The target is a minimum optical phonon frequency of 269.20 cm⁻¹ for WSi2 (I4/mmm), with an accepted deviation of 0.40 cm⁻¹. The required biaxial strain in the (100) plane is found from a series of PBEsol calculations in Quantum ESPRESSO. The available settings are limited to -1.5, -1, -0.5 and 0 %, and no runs are possible at other values.

The search is started at 0 %, where 263.55 cm⁻¹ is found. The first run was made at the extreme setting of the range, and the value obtained there was too low. Only settings on one side remain, so -1 % is run next. It gives 268.99 cm⁻¹. The search therefore ends, the target of 269.20 cm⁻¹ having been reached within the tolerance after two runs.